For Si3SnO8 (C2), the task is to find the share of Si replaced by Ge at which the lattice parameter a comes to 7.2011 Å, give or take 0.0100 Å. The runs were done with PBEsol in the unnamed plane-wave code. Since the calculations can only be done at 0, 33.3, 66.7 and 100 %, the question really comes down to which of these settings gets closest.

A first run at 66.7 % gives 7.0528 Å.

This is below the target. With only one point it is not clear in which direction to move, so I tried 33.3 % next, which gives 7.1413 Å.

From the last two runs, a linear estimate gives about 11 %. Taking the nearest available setting, 0 %, the result is 7.2067 Å.

That is within the tolerance, so the search stops here.